We searched for the biaxial strain in the (001) plane that brought the band gap of Y2C3N6 (C2/m) to 8.643 eV, to within 0.010 eV, using LC-ωPBE calculations in the unnamed code. Only a fixed set of settings was available for the simulations: -2.4, -1.2, 0, +1.2 and +2.4 %.

At 0 %, the starting point, the result was 8.696 eV. That was too high, and a single run could not show which way to go, so a second run followed at −1.2 %. It gave 8.636 eV. The search stopped at −1.2 %, where the value of 8.636 eV met the target. It had taken two runs.